Calculations with PBEsol in VASP 6.6.1 were used to locate the biaxial strain in the (111) plane at which the volume per atom of SiC (zinc blende) came to 10.539 Å³, within 0.010 Å³. Only the settings -0.5, 0, +0.5 and +1 % were available for the calculations.

A first calculation was performed at 0 % and yielded 10.354 Å³. The result was too low, so the next setting was taken on the side indicated by the relation that stretching a crystal usually gives it more volume. +0.5 % was then calculated, giving 10.447 Å³. A linear estimate based on the last two runs gave about +0.99 %, and the next calculation was made at the nearest setting, +1 %. It gave 10.540 Å³. This value fell within the tolerance, so the search was concluded after three runs.